## Finding the thickness of a film with (0001) faces at which SiO2 (P3_121) reaches a target electron affinity

Calculations with PBE in VASP 6.6.1 were used to determine the thickness of a film with (0001) faces at which SiO2 (P3_121) attains an electron affinity of 4.908 eV, within 0.010 eV. Only the settings 7.4, 9.2, 11 and 12.9 Å are accessible in the present set of runs.

Starting from 12.9 Å, we obtain 4.694 eV. 11 Å was tried next, because the first run, made at the end of the range of settings, gave a value that was too low and left candidates on one side only. It gave 4.716 eV.

Because the previous step did not go far enough, the next run was at 9.2 Å. It gives 4.768 eV. Continuing beyond the previous setting to 7.4 Å gives 4.915 eV. Since this result is within the tolerance, no further runs were needed. In total, the search took four runs.